## Picking one of the tellurium vacancies in crystals that contain tellurium by its defect formation energy

Using rev-vdW-DF2 in VASP, we calculate the defect formation energy of 9 tellurium vacancies in crystals that contain tellurium, one at a time, until we find one at 0.72 eV within 0.06 eV.

From earlier calculations, we already know the maximum shift of a host atom of each candidate. The table below lists these values.

| candidate | crystal structure | defect | max. shift of a host atom (Å) |
|---|---|---|---|
| Ni2SbTe2 | P6_3/mmc | Te vacancy, cell of 29 atoms | 0.09 |
| VFeTe4 | P-6m2 | Te vacancy (next to 3 Fe), cell of 23 atoms | 1.51 |
| Sc2MnGeTe5 | P3m1 | Te vacancy (site 3 of 5), cell of 35 atoms | 0.12 |
| Nb2W2Te3Se5 | P3m1 | Te vacancy (site 3 of 3), cell of 35 atoms | 0.11 |
| YGe2SbTe5 | P3m1 | Te vacancy (next to 3 Ge and 3 Sb), cell of 35 atoms | 0.32 |
| GaGe2SbTe5 | P3m1 | Te vacancy (next to 3 Ga and 3 Ge), cell of 35 atoms | 0.17 |
| Ge4TeSe2S | Pm | Te vacancy, cell of 31 atoms | 0.60 |
| WMoTe2Se2 | P3m1 | Te vacancy (next to 3 Mo), cell of 23 atoms | 0.09 |
| GeSb4Te7 | P-3m1 | Te vacancy (site 2 of 4), cell of 35 atoms | 0.20 |

We can use what earlier results tell us about tellurium vacancies in crystals that contain tellurium. In these, the ones with a larger maximum shift of a host atom mostly have a lower defect formation energy, and this steers the search.

First up is the Te vacancy in WMoTe2Se2. Its defect formation energy is 2.47 eV.

Too high. The next candidate should have a larger maximum shift of a host atom, so we pick the Te vacancy in VFeTe4, with 1.51 Å, and get 0.75 eV.

This is the crystal we were looking for.